Objective: the share of N replaced by C at which ScN (rock salt) has a Debye temperature of 930.61 K, to within 10.00 K. Method: r2SCAN+D3(BJ) as implemented in the unnamed plane-wave code. Calculations are available only at the following settings: 0, 25, 50 and 75 %.

The search starts at 50 %, giving 786.93 K.

This is below the target. A second run at 75 % establishes the direction and gives 707.92 K.

The linear estimate is 5 %. The nearest setting, 0 %, is calculated next and gives 924.98 K.

This lies within the tolerance, and the search ends.